This section looks for the share of I replaced by Cl at which BiSeI (Pnma) has a lattice parameter b of 4.139 Å. A deviation of 0.010 Å is allowed. The calculations use r2SCAN in VASP. The calculations can only be done at 0, 25, 50, 75 and 100 %.

A first run is made at 25 %. It gives 4.213 Å.
The first result is too high. It is not yet clear which way to go. To find out, a run at 50 % follows. It gives 4.141 Å.
This result is within the tolerance of the target. The search ends here.